We go through 12 crystals of space group P3m1 one at a time, computing the minimum direct gap with r2SCAN in GPAW, until one lands within 0.100 eV of 1.823 eV. The structures come from an earlier relaxation with PBE, a different method from the one used here. Known beforehand for all candidates, the mean atomic mass is:

| candidate | mean atomic mass (u) |
|---|---|
| YScBN3 | 31.12 |
| Si4SnC5 | 29.11 |
| YAlN2 | 35.98 |
| K2Pb2SbP | 107.55 |
| Ga3AsP2 | 57.67 |
| YScAlN3 | 33.81 |
| Al3Ga5As8 | 64.31 |
| TiSiC2 | 24.99 |
| ZnCdHgTe3 | 126.86 |
| YScGaN3 | 40.93 |
| LiCuCl2 | 35.35 |
| AlIn2As3 | 80.23 |

Earlier results for crystals of space group P3m1 show that those with a higher mean atomic mass mostly have a smaller minimum direct gap. This guides the choice of candidates.

1. First candidate: K2Pb2SbP. Its minimum direct gap comes out at 0.438 eV.
2. Too low. We pick Al3Ga5As8 with a lower mean atomic mass of 64.31 u and obtain 1.047 eV.
3. That is too low, so we move to a crystal with a lower mean atomic mass: LiCuCl2, at 35.35 u. It gives 1.787 eV.

This is the crystal we want, and the search ends.